Here we look for a crystal with a bulk modulus of 53.34 GPa, within 4.00 GPa, among 12 crystals that contain magnesium. One candidate at a time is calculated with PBEsol using VASP 6.6.1. The table below collects the volume per atom for all candidates, known from earlier calculations.

| candidate | volume per atom (Å³) |
|---|---|
| KMgHBr2 (Pmmm) | 22.77 |
| MgZnSe2 (P-6m2) | 23.20 |
| MgZnCd2S4 (R3m) | 22.81 |
| Mg2H3F (Imma) | 10.31 |
| Mg6SeS5 (P-62m) | 17.92 |
| Mg4GePb (P4/mmm) | 23.89 |
| Rb2BaMgP2O8 (P-3m1) | 13.81 |
| MgTiAl2N4 (P-6m2) | 10.81 |
| MgZnHg3Te5 (Imm2) | 32.95 |
| MgAs3P (Pc) | 22.12 |
| MgZn4CdO6 (P3) | 12.49 |
| MgZn3Se2S2 (R3m) | 21.65 |

Here a trend helps: among crystals that contain magnesium, a larger volume per atom mostly goes with a lower bulk modulus, according to earlier results. This guides which candidate to try next. The first candidate is MgTiAl2N4, and its bulk modulus comes out as 186.35 GPa. Because the result is too high, we choose Mg4GePb, whose volume per atom of 23.89 Å³ is larger. Its result is 45.55 GPa. Using a straight line through the two latest results, the estimate is a volume per atom of about 23.17 Å³. Of the candidates left, MgZnSe2 (23.20 Å³) is closest, and its result is 56.78 GPa. That value is close enough to the target of 53.34 GPa, and this crystal is the one the search was after. It took three runs.